Finding the right volume per atom among crystals of space group Cm

Goal: find which of 13 crystals of space group Cm has a volume per atom of 22.8 Å³, within 0.5 Å³. We calculate the volume per atom one candidate at a time with SevenNet-0 in SevenNet 0.13.0. Here is the mean atomic mass for every candidate, known before the search:

```
candidate        mean atomic mass (u)
Al2AsP                           40.0
Mg3ScAl3In2O12                   29.5
Al3GaAs3P                        50.8
Si7GeC8                          22.8
FeCoPd4                          90.1
Si2Ge                            42.9
In4Ni5Cu2Ag2Pd3                  88.4
In2SiGeO7                        40.2
Zn2Al3InO8                       32.5
Si3GeSn3Pb2C3                    80.3
MgZn4O5                          36.6
Al2In3BP6                        49.6
CaMg2CdS4                        41.2
```

Earlier work on crystals of space group Cm suggests a rule of thumb: where the mean atomic mass is higher, the volume per atom is mostly larger too. We follow it here.

Al2AsP goes first and gives 22.1 Å³. Below target. Next is Si2Ge, with a higher mean atomic mass (42.9 u). Result: 21.5 Å³. That went the wrong way for Si2Ge. Mean atomic mass clearly isn't the whole story, but the search goes on. Since the value is too low, we move to Al2In3BP6, which has a higher mean atomic mass (49.6 u). The result is 21.5 Å³. That falls short. Trying a higher mean atomic mass with Si3GeSn3Pb2C3 (80.3 u) gives 22.5 Å³. This one fits 22.8 Å³ within the tolerance, so the search ends here after four runs.